Among 9 films with (100) faces, we look for a crystal whose ionisation energy equals 6.802 eV within 0.100 eV. Each candidate is calculated in turn with PBEsol in VASP. For each candidate, the band gap is known from earlier calculations and appears in the table below.

```
candidate,crystal structure,film,band gap (eV)
SiGe4(100),C2/m,"17.2 Å, H-capped",0.6
Si2Ge2SbN3O2(100),–,"10 Å, Sb at the surface",1.1
YNbO4(100),P2_1,15.3 Å,2.6
Sr2MgWO6(100),I4/m,11.1 Å,1.9
RbO(100),Immm,6.2 Å,0.8
Mg5TeS4(100),I-4m2,6.2 Å,1.8
Ga3In2As4P(100),I-4m2,8.2 Å,0.9
NbAlO4(100),P2_1,14.6 Å,2.5
SiGe(100),I-4m2,"7.9 Å, H-capped",1.0
```

The choice follows a trend from earlier results for films with (100) faces: those with a larger band gap mostly show a higher ionisation energy.

The search begins with Mg5TeS4(100), which yields 5.003 eV. The value falls short of the target, and we choose YNbO4(100), whose band gap is larger at 2.6 eV. It gives 6.837 eV. The result identifies this crystal as the one sought.